Matching a wanted minimum direct gap within crystals that contain aluminium

The task is to find, among 14 crystals that contain aluminium, a crystal whose minimum direct gap is 1.071 eV within 0.100 eV. Calculations with WC in SIESTA treat one candidate after another.

The table below gives the known mean atomic mass of every candidate.

```
candidate,mean atomic mass (u)
AlSb (wurtzite),74.4
Sc2AlGaO6 (Cm),28.3
Al3SbAsP (Imm2),51.4
AlInO3 (R-3),38.0
LaYAl2O6 (Imm2),37.8
AlInS3 (R-3),47.6
NbAlO4 (P2/c),30.6
LaScAl2O6 (Imm2),33.4
AlCuO2 (R-3m),30.6
Al3GaFe2 (C2),43.7
Al2Ga3InP6 (P3m1),47.0
LiAlO2 (R-3m),16.5
Al5InN6 (Cm),27.8
GaAl3N4 (P3m1),25.8
```

Previous work on crystals that contain aluminium shows that their mean atomic masses and minimum direct gaps mostly move in opposite directions, which guides the selection. Starting with NbAlO4, we obtain a minimum direct gap of 3.273 eV. The last value is too high. A higher mean atomic mass points to Al3SbAsP, at 51.4 u, which gives 1.133 eV. This crystal is therefore the one sought, and the search ends after two runs.